We have 10 crystals with the spinel structure. We look for one with a maximum zone-centre phonon frequency without LO shift of 726.6 cm⁻¹, within 10.0 cm⁻¹. Each candidate is calculated separately with MACE-MPA-0, using MACE 0.3.16.

We already know the bulk modulus of every candidate from earlier calculations. The values are as follows.

| candidate | bulk modulus (GPa) |
|---|---|
| Zr2SiN4 | 231 |
| Sc2CdO4 | 132 |
| LiTi2Te4 | 42 |
| FeCo2S4 | 152 |
| CaY2Se4 | 43 |
| V2HgS4 | 71 |
| ZnIn2O4 | 135 |
| LiTi2Se4 | 44 |
| CaNi2Se4 | 61 |
| Cr2FeTe4 | 42 |

To choose, we look at earlier results for crystals with the spinel structure. There, a higher maximum zone-centre phonon frequency without LO shift mostly goes with a higher bulk modulus.

First we calculate ZnIn2O4. This gives 556.5 cm⁻¹.

This is too low. So we pick a crystal with a higher bulk modulus: Zr2SiN4, with 231 GPa. It gives 731.6 cm⁻¹.

So this is the crystal we wanted. The search took two runs.